Share of Si replaced by Ge needed to reach a target formation energy in SnSiO4 (P2)

For SnSiO4 (P2), the question is which share of Si replaced by Ge gives a formation energy of -1.3004 eV/atom, within 0.0300 eV/atom. Calculations with PBE, run in CP2K 2026.2, are used to answer it. The data set covers the settings 0, 33.3, 66.7 and 100 % and no others.

The search starts at 33.3 %, and the value there is -1.7003 eV/atom. That lies too low. To learn which way the value moves, a second run is made at 100 %. It gives -1.3135 eV/atom. That result is close enough to the target of -1.3004 eV/atom, and no further runs are needed.